# Adjusting thickness of a film with (010) faces to reach a target band gap in NaCdSb (Pnma)

The aim is to find the thickness of a film with (010) faces at which the band gap of NaCdSb (Pnma) reaches 0.45 eV, within 0.02 eV, using PBEsol calculations in the unnamed code. The available settings are 4.7, 7.1, 9.4 and 11.8 Å, and runs at settings in between are not possible.

The first run, at 9.4 Å, gives 0.31 eV.

Next comes 4.7 Å, because the value is too low and one run alone does not tell which way to go. This gives 0.62 eV.

Since 4.7 Å and 9.4 Å bracket the target, 7.1 Å is tried next and gives 0.44 eV.

Here the result falls within the tolerance around the target 0.45 eV, and the search ends.